Searching crystals of the Cu3Au type that contain iridium for a crystal with a chosen lattice parameter a

The task is to pick out, among 11 crystals of the Cu3Au type that contain iridium, one with a lattice parameter a of 3.90 Å, within 0.01 Å. Each candidate is calculated in turn with PET-MAD-S 1.6 in UPET 0.3.1. The table below lists the mean atomic mass of each candidate, which is already known.

```
candidate  mean atomic mass (u)
FeIr3                    158.13
NbIr3                    167.39
Al3Ir                     68.29
TaIr3                    189.40
Cu3Ir                     95.71
HfIr3                    188.79
Ir3Mo                    168.15
CuIr3                    160.05
ZrIr3                    166.97
VIr3                     156.90
ScIr3                    155.40
```

The choice is guided by a trend seen in earlier results for crystals of the Cu3Au type that contain iridium: those with a higher mean atomic mass mostly have a larger lattice parameter a as well.

First in line is FeIr3, with a calculated lattice parameter a of 3.76 Å. The result falls short, which calls for a crystal with a higher mean atomic mass. The choice falls on TaIr3, at 189.40 u, and the calculation gives 3.90 Å. That is within the tolerance, so this crystal is the one the search was looking for, found after two runs.